At which biaxial strain in the (0001) plane does the strain normal to the plane of TiCrAlC (P-3m1) reach 0.598 %, to within 0.100 %? We answer this with PBE calculations in VASP 6.6.1. We can run the calculations at -2, -1, +1 and +2 %, and at no other settings.

The search begins with a run at -2 %, which gives 1.306 %. Because a crystal that is stretched in a plane usually gets thinner across it, a value that is too high calls for -1 % next. This run gives 0.632 %. The run at -1 % gives 0.632 %, which meets the target of 0.598 %. This took two runs.